At which biaxial strain in the (111) plane does the Fermi velocity of AlRu (CsCl type) reach 5.721 ×10⁵ m/s, within 0.008 ×10⁵ m/s? Calculations with PBEsol in the unnamed plane-wave code answer this. The available settings are limited to -2.25, -1.5, -0.75 and 0 %.

A first calculation at 0 % yields 5.671 ×10⁵ m/s. At the extreme setting of the first run, the value is too low. This leaves settings on one side only. The search moves to -1.5 %. It gives 5.782 ×10⁵ m/s.

By a straight line through the last two results, the target lies at about -0.68 %. The nearest setting available is -0.75 %. There the result is 5.726 ×10⁵ m/s. This is within the tolerance. The search ends.